This section traces a search for the share of S replaced by Se at which the density of KNaH2S2 (Pm) equals 2.7 g/cm³, within 0.1 g/cm³, based on r2SCAN calculations performed in the unnamed code. No settings other than 0, 25, 50, 75 and 100 % were considered in the runs.

The search opens with a run at 50 %, which gives 2.2 g/cm³. The value lies below the target. Since one run alone cannot show the direction, we try 25 % next and obtain 2.0 g/cm³. Since the value moved in the wrong direction, we turn to 75 %, on the opposite side, which gives 2.4 g/cm³. The change was in the right direction but too small, so we go on to 100 % and obtain 2.7 g/cm³. With the result now inside the tolerance, the search ends. It required four runs in all.